**Search over pressure for the lattice parameter c of LiScS2 (R-3m)**

For LiScS2 (R-3m), the pressure is sought at which the lattice parameter c equals 17.17 Å to within 0.04 Å. The runs are done with PBEsol in GPAW. Runs are available only at 0, 2, 4 and 8 GPa.

The run at 0 GPa comes first and gives 18.03 Å. So far the value was too high. The next setting, 4 GPa, lies on the side indicated by the fact that pressure usually shortens the lattice parameters. Its result was 17.54 Å. A linear estimate points to roughly 7.0 GPa, so the next run is at the nearest setting, 8 GPa. It gives 17.19 Å. The target of 17.17 Å is met within the tolerance, and the search is complete.